The aim is to identify which of 12 crystals that contain sodium has a band gap of 5.293 eV within 0.100 eV. Candidates are calculated one after another with r2SCAN in the unnamed code. Values of mean nearest-neighbour distance from earlier calculations are given for each candidate in the following table.

| candidate | structure | mean nearest-neighbour distance (Å) |
|---|---|---|
| NaBiS2 | P4/mmm | 2.7634 |
| NaMgAs | P4/nmm | 2.7740 |
| NaAuPb | Fmmm | 2.9791 |
| NaPN2 | I-42d | 1.8288 |
| NaTaO3 | R3c | 2.0276 |
| NaMgAlSe3 | C2/c | 2.4648 |
| Na2PdH2 | I4/mmm | 1.9571 |
| Na2CuPS4 | I-4 | 2.2960 |
| Na3TlTe3 | Pm-3m | 3.1304 |
| NaLaZrTiO6 | P2/m | 2.0945 |
| Na2Zn | I4/mcm | 2.9282 |
| Na2PtC2 | P-3m1 | 1.9574 |

For crystals that contain sodium, it is known from earlier results that a larger mean nearest-neighbour distance is mostly accompanied by a smaller band gap. This trend is used to select the next candidate. The calculation of NaAuPb is carried out first and gives 0.000 eV. The last result falls short of the target. A candidate with a smaller mean nearest-neighbour distance is therefore calculated: NaPN2 (1.8288 Å), which yields 5.298 eV. The target is thereby met within the tolerance, and this crystal is taken as the one looked for.